This section describes a search for the biaxial strain in the (001) plane that brings the isotopically pure lattice thermal conductivity at 300 K of Al2InN3 (I-4m2) to 102.7 W/(m K), within 0.3 W/(m K). All runs use PBEsol in Quantum ESPRESSO. Calculations are available only at the following settings: -4.5, -3, -1.5 and 0 %.

A first calculation is carried out at -1.5 %. It gives 97.8 W/(m K). The result lies below the target. To establish which way the value moves, a further run is made at -3 %. It yields 102.8 W/(m K). This result is within the tolerance, and the search ends after two runs. Interpolation between the calculated points places the exact value of 102.7 W/(m K) at approximately -2.97 %.